The task is to find the biaxial strain in the (0001) plane at which MgSiO3 (R-3) has a volume per atom of 8.522 Å³, to within 0.040 Å³. Calculations with r2SCAN, run in VASP 6.6.1, are used for this. Runs can be carried out at -3, -1.5, 0, +1.5 and +3 %, and at no other setting.

The first run, at 0 %, gives 8.743 Å³.

The current value is too high, and stretching a crystal usually gives it more volume. Accordingly, -3 % is chosen next. It gives 8.339 Å³.

The last two results, joined by a straight line, meet the target at about -1.6 %. At -1.5 %, the available setting closest to this, the result is 8.540 Å³.

This agrees with the target of 8.522 Å³ to within the tolerance, which ends the search after three runs.